Which biaxial strain in the (010) plane brings the density of PtIr7 (Cmmm) to 23.255 g/cm³? We accept results within 0.070 g/cm³. Each run is done with UPET at the PET-OMAD-S level. The list of possible settings is fixed: -2.4, -1.2, 0, +1.2 and +2.4 %. Runs at other settings are not possible.

Starting point: 0 %. This gives 22.620 g/cm³. The last result is too low. The relevant physics is that stretching a crystal usually lowers its density. −1.2 % lies on the side this suggests. Its result is 22.950 g/cm³. A straight line through the last two points hits the target near −2.3 %. Running at −2.4 %, the closest setting, gives 23.293 g/cm³. This matches 23.255 g/cm³ within the tolerance. No further runs are needed.

Here is the full list of runs. The order is the order in which they were made.

```
strain (%),density (g/cm³)
0,22.620
-1.2,22.950
-2.4,23.293
```